Target: a strain normal to the plane of 0.619 % for CuSe (P6_3/mmc), within 0.100 %. The biaxial strain in the (0001) plane is varied. Runs use PET-OMAD-S in UPET 0.3.1. Runs are available only at -2.4, -1.2, +1.2 and +2.4 %.

The first run is at +1.2 %. It gives -0.542 %. Current value: too low. It is known that a crystal that is stretched in a plane usually gets thinner across it. That points to -1.2 %, which gives 0.563 %. This is within the tolerance. The search ends.